### Finding a crystal with a wanted elastic constant C11 among crystals that contain antimony

Which of 12 crystals that contain antimony has an elastic constant C11 of 65.51 GPa, within 2.00 GPa? To find out, I calculated the elastic constant C11 of the candidates one at a time with PET-OMat-S in UPET. For each candidate, the volume per atom has been calculated previously and is given in the following table.

| candidate | volume per atom (Å³) |
|---|---|
| Mg2SbCl (P3m1) | 27.947 |
| TiAl2GaSb4 (P-4m2) | 30.668 |
| FeNi6Sb (P4/mmm) | 11.982 |
| AlSb2P3 (I-4m2) | 25.981 |
| Si3Sb4 (P-43m) | 28.637 |
| AuSbS2 (R-3m) | 21.028 |
| PdSnSb2 (R3m) | 31.509 |
| Cu2SbBr (R-3m) | 19.870 |
| Ca2Sn2Pb3Sb (P-4m2) | 29.227 |
| Ga7Sb3P4 (R3m) | 24.631 |
| SrCuSb (half-Heusler) | 26.212 |
| AlCdSbSe (R3m) | 29.924 |

For crystals that contain antimony, earlier results indicate that the elastic constant C11 is mostly lower where the volume per atom is larger. The choice of candidates followed this.

For Ga7Sb3P4, the first candidate, the result was 104.80 GPa. To bring the value down, the next crystal needed a larger volume per atom. I took Si3Sb4, with 28.637 Å³, and the result was 66.30 GPa. This crystal is therefore the one sought, found after two runs.